At what biaxial strain in the (100) plane does SiO2 (rutile) reach a minimum optical phonon frequency of 229.6 cm⁻¹, within 0.2 cm⁻¹? I worked it out with r2SCAN calculations in the unnamed plane-wave code. For this I'm restricted to runs at -1, -0.5, 0, +0.5 and +1 %.

My first run was at 0 %, which gives 232.4 cm⁻¹. The value is above the target, and with a single point I can't tell the direction, so I tried −0.5 % next, which gives 229.9 cm⁻¹. The change was in the right direction, just too small, so the next run was at −1 %, which gives 229.1 cm⁻¹. The target of 229.6 cm⁻¹ lies between the results for −1 % and −0.5 %, which are neighbouring settings, but neither result is within the tolerance. The closer one is −0.5 %, with 229.9 cm⁻¹. A straight line between the two results reaches the target at about −0.69 %.